Which of 14 crystals of space group Pm-3m that contain phosphorus has a volume per atom of 19.0 Å³, within 0.4 Å³? Calculations in VASP with PBE answer this, one candidate after another. The table below lists the mean atomic mass of each candidate. These values are already known.

```json
[
  {"candidate": "GeSnP6", "mean atomic mass (u)": 47},
  {"candidate": "Si2P3", "mean atomic mass (u)": 30},
  {"candidate": "SnP4", "mean atomic mass (u)": 49},
  {"candidate": "CuP6", "mean atomic mass (u)": 36},
  {"candidate": "GaIn3P4", "mean atomic mass (u)": 67},
  {"candidate": "GeSn3P", "mean atomic mass (u)": 92},
  {"candidate": "Si4P", "mean atomic mass (u)": 29},
  {"candidate": "Ge4P3", "mean atomic mass (u)": 55},
  {"candidate": "Cr3BP", "mean atomic mass (u)": 40},
  {"candidate": "PtP4", "mean atomic mass (u)": 64},
  {"candidate": "Ti3SbP", "mean atomic mass (u)": 59},
  {"candidate": "InP", "mean atomic mass (u)": 73},
  {"candidate": "LiP4Te3", "mean atomic mass (u)": 64},
  {"candidate": "In5P3", "mean atomic mass (u)": 83}
]
```

Among crystals of space group Pm-3m that contain phosphorus, a higher mean atomic mass mostly goes with a larger volume per atom. Earlier results show this. We use it to choose the next candidate.

First, PtP4 is calculated. Its volume per atom is 20.5 Å³. Since the result is too high, the next candidate has a lower mean atomic mass. It is Ti3SbP, whose mean atomic mass is 59 u. The calculation gives 19.2 Å³. The value meets the target of 19.0 Å³. The search ends with this crystal.